Among 11 films that contain germanium, we looked for one with a surface energy of 1.54 J/m², within 0.06 J/m². The surface energy was calculated with r2SCAN in VASP 6.6.1, candidate by candidate. Each candidate had a mean nearest-neighbour distance from previous calculations. These values are listed below.

| candidate | crystal structure | film | mean nearest-neighbour distance (Å) |
|---|---|---|---|
| Ge2BiSbTe5(010) | Cm | 9.1 Å | 2.784 |
| HfTiSiGe(010) | P2_1/m | 7.4 Å | 2.541 |
| LaIrGe3(100) | I4mm | 4.4 Å | 2.607 |
| ZrGeO4(010) | P2_1/c | 7.0 Å | 1.871 |
| Ti2Ag2SiGe(100) | Pmn2_1 | 3.8 Å | 2.594 |
| Li2CdGe(110) | Heusler | 9.0 Å | 2.778 |
| Ge4SnTe4Se(11-20) | R3m | 8.4 Å | 2.732 |
| GeSnTe2(010) | Cm | 10.7 Å | 2.796 |
| GeSn2N4(010) | P2_1/m | 5.0 Å | 1.895 |
| LiPd2Ge(110) | Heusler | 6.4 Å | 2.531 |
| NiGe(010) | Pnma | 5.2 Å | 2.304 |

Earlier results for films that contain germanium showed a pattern. Those with a larger mean nearest-neighbour distance mostly had a lower surface energy. This guided the choice.

First came LaIrGe3(100). Its surface energy was 1.11 J/m². This was too low. We picked NiGe(010), with a smaller mean nearest-neighbour distance of 2.304 Å. The result was 1.56 J/m². That was within the tolerance, so this crystal was the one sought. No more crystals were tried.